# Setting the biaxial strain in the (001) plane so that ZnGeP2 (I-42d) has the required minimum direct gap

Problem: at which biaxial strain in the (001) plane does the minimum direct gap of ZnGeP2 (I-42d) reach 1.422 eV, to within 0.001 eV? This is answered by calculations with PBEsol in SIESTA 5.4.2. Calculations can only be run at the following settings: -1.5, -1, -0.5 and 0 %.

The first run, at 0 %, gives 1.328 eV. Since the first run was already at an end of the range and came out too low, all remaining settings lie on one side. -0.5 % is next and gives 1.388 eV. Linearly, the target would lie at about -0.78 %. The closest setting available is -1 %. It gives 1.422 eV. This falls within the tolerance, which ends the search.